The question here is at which biaxial strain in the (010) plane the strain normal to the plane of Ti4Pb2O9F2 (C2/m) reaches 1.4 %, within 0.1 %. I answered it with r2SCAN calculations in VASP 6.6.1. We were limited to runs at -2, -1, +1 and +2 %.

I started at −1 %. This gives 0.7 %.

So far the result is too low. Since a crystal that is stretched in a plane usually gets thinner across it, the next setting should be −2 %. The run with −2 % gives 1.4 %. This result is within the tolerance of the target. The search ends here.